We seek a crystal with an elastic constant C44 of 53.4 GPa, within 4.0 GPa, among 11 crystals of space group R-3c. Each candidate is calculated in turn with PBEsol, using the unnamed code.

The table below lists the mean nearest-neighbour distance for each candidate. These values come from earlier calculations.

```
candidate  mean nearest-neighbour distance (Å)
Zr3O2                                   2.2388
Al2O3                                   1.8613
Zr3N                                    2.2438
LiBiO3                                  1.9482
Cs6BrCl3O                               3.0584
In2O3                                   2.1306
Ga2O3                                   1.9310
In2S3                                   2.5582
Al2S3                                   2.3711
LiNbO3                                  1.9698
Sr3LiAsO6                               2.0661
```

Among crystals of space group R-3c, a larger mean nearest-neighbour distance mostly goes with a smaller value of the elastic constant C44, according to earlier results. The search uses this relation. First, Ga2O3 is examined. Its elastic constant C44 is 81.7 GPa. The result is above the target. Moving to a larger mean nearest-neighbour distance leads to In2O3, whose mean nearest-neighbour distance is 2.1306 Å. The calculation gives 60.5 GPa. A straight line through the last two results puts the target at a mean nearest-neighbour distance of about 2.1974 Å. Of the remaining candidates, Zr3O2 comes nearest, with 2.2388 Å. It gives 119.1 GPa. For Zr3O2, the value moved the wrong way. The mean nearest-neighbour distance alone does not determine the result. Further candidates are examined. Since the result is too high, a candidate with a larger mean nearest-neighbour distance is chosen. Cs6BrCl3O has a mean nearest-neighbour distance of 3.0584 Å and gives 5.8 GPa. This result is too low. A crystal with a smaller mean nearest-neighbour distance is taken next. This is Al2S3, with a mean nearest-neighbour distance of 2.3711 Å, and it gives 52.0 GPa. With this result the sought crystal is found. The search is complete.